At which biaxial strain in the (110) plane does the strain normal to the plane of Na2S (antifluorite) reach -0.9 %, within 0.2 %? We answer this with PW91 calculations in VASP 6.6.1. The choice is limited to -3, -1.5, +1.5 and +3 %, the only settings at which runs can be made.

We start at -1.5 % and get 1.0 %. The value is too high. Since a crystal that is stretched in a plane usually gets thinner across it, the next setting to try is +1.5 %, which gives -0.9 %. That is close enough to -0.9 %, so we stop.